Calculations with PET-OMAD-S in UPET were run to find the biaxial strain in the (111) plane that brings the volume per atom of CsH (CsCl type) to 26.294 Å³, within 0.050 Å³. For this search, the permitted settings are 0, +1, +2 and +3 % and no others.

The search begins at 0 %, which gives 25.981 Å³. It is known that stretching a crystal usually gives it more volume. As the current value is too low, the next setting is +1 %, and it gives 26.286 Å³. With this, the search is complete after two runs.